## Searching among crystals of space group P3m1 for a chosen density

This study searches among 8 crystals of space group P3m1 for one with a density of 8.3 g/cm³, to within 0.1 g/cm³, calculating candidates one by one with PET-OMAD-S in UPET 0.3.1. For all candidates, the mean atomic mass is known in advance, as shown below.

```
candidate,mean atomic mass (u)
InAgSn,114
Ge2Sn,88
TiAlCu,46
Zn3BeS4,42
GaInAs2,84
HfV2SiC4,45
ScGaInN3,45
TiSiGeC,40
```

Previous work on crystals of space group P3m1 indicates that a higher mean atomic mass usually accompanies a higher density. This relation helps decide which candidate to try next.

The first calculation, for TiSiGeC, yields a density of 4.2 g/cm³.

The value is below the target. The next candidate therefore has a higher mean atomic mass: InAgSn, at 114 u, gives 8.4 g/cm³.

That value is close enough to the target of 8.3 g/cm³, so this crystal is the one sought.